### Locating a prescribed band gap within crystals that contain lutetium

This section searches 10 crystals that contain lutetium for a band gap of 1.199 eV, with a tolerance of 0.200 eV. The calculations use PBE in FLEUR MaX-R8.1 and proceed candidate by candidate. Before these calculations, the structures were relaxed with LDA. The mean atomic mass of every candidate is already known. The table lists it.

| candidate | mean atomic mass (u) |
|---|---|
| LuIn3 (Cu3Au type) | 129.86 |
| LuNbO4 (P-4m2) | 55.31 |
| NaLuS2 (R-3m) | 65.52 |
| Lu2AlGaO6 (C2/m) | 54.26 |
| LuYN2 (P4/mmm) | 72.97 |
| LaLuScAlO6 (R3) | 48.18 |
| LuMg3 (Cu3Au type) | 61.97 |
| LaLuN2 (P4/mmm) | 85.47 |
| LuYO3 (P3m1) | 62.37 |
| LuGaO3 (R3c) | 58.54 |

Among crystals that contain lutetium, a higher mean atomic mass has in earlier results mostly gone together with a smaller band gap. The search draws on this tendency.

For Lu2AlGaO6, the first candidate, the calculation yields 3.792 eV. Since the value is too high, the next candidate should have a higher mean atomic mass. For LaLuN2 (85.47 u), the result is 0.000 eV. A straight line through the last two results puts the target at a mean atomic mass of about 75.60 u. Among the remaining candidates, LuYN2 comes nearest with 72.97 u, and it gives 0.000 eV. The next candidate, LuMg3, has a lower mean atomic mass of 61.97 u, since the last result was too low. It gives 0.000 eV. The result falls short of the target. We therefore turn to LuNbO4, whose mean atomic mass of 55.31 u is lower. Its value is 1.306 eV. With this result the target is met within the tolerance. This crystal is the answer, and the search took five runs.